# Selecting from crystals of space group C222_1 by effective electron mass

This search asks which of 17 crystals of space group C222_1 reaches an effective electron mass of 0.14 mₑ, within 0.03 mₑ. The effective electron mass is computed for a single candidate at each step, with PBE in VASP.

For each candidate, the band gap is known from earlier calculations and appears below.

```
candidate,band gap (eV)
BaTiO3,2.169
GaIn2P3,0.721
Li2AlGaO4,3.837
AlGa2AsPN,0.698
Ti3Pt3SiGe2,0.877
Si3GeC2,0.331
AlInBAs2P,0.496
SnSiO4,2.936
Sc3TaO7,3.424
Li2GaInO4,2.295
HfSiO4,4.683
GeO2,3.239
SnO2,2.036
Zn2CdTe3,0.849
ZrSiO4,4.751
Al3SbAs2,1.283
SiO2,5.519
```

For crystals of space group C222_1, earlier results suggest a simple guide: a larger band gap usually comes with a larger effective electron mass. First up is Sc3TaO7. Its effective electron mass is 1.49 mₑ. Since the result is above the target, we pick a crystal with a smaller band gap, namely AlInBAs2P (0.496 eV). It gives 0.13 mₑ. That meets the target of 0.14 mₑ, and this crystal is the one we were after.